Which of 8 crystals that contain tin has a mean nearest-neighbour distance of 2.6709 Å, within 0.0100 Å? The mean nearest-neighbour distance is calculated for one candidate at a time with rVV10 in the unnamed plane-wave code. For all candidates, the mean atomic mass is available before the search begins. The values are as follows.

| candidate | mean atomic mass (u) |
|---|---|
| TiSi2SnC2 (P3m1) | 41 |
| SnSb2Te3S (Cm) | 111 |
| TaSn4S10 (P-3m1) | 65 |
| ZnSnSe2 (P-6m2) | 86 |
| Ge7SnTe8 (Cm) | 103 |
| TiSnSe4 (P2/m) | 80 |
| Sn4Te2SeS (Pm) | 105 |
| MgSnS2 (P4/nmm) | 52 |

Previous results for crystals that contain tin point to a common trend, in which candidates with a higher mean atomic mass mostly have a larger mean nearest-neighbour distance. This trend is used to pick the next candidate.

For the first candidate, TiSi2SnC2, the calculation gives 2.0906 Å. Because the value is too low, the search turns to Ge7SnTe8, which has a higher mean atomic mass (103 u). The calculation gives 2.8872 Å. The last two results, joined by a straight line, meet the target at a mean atomic mass of about 86 u. Of the remaining crystals, ZnSnSe2 (86 u) is closest. It gives 2.5996 Å. The search over three runs did not find the crystal it was looking for. Based on the guiding rule and the values obtained, its mean atomic mass should lie between 86 u and 103 u. No untried candidate falls in this window. The value closest to the aim was 2.5996 Å, for ZnSnSe2.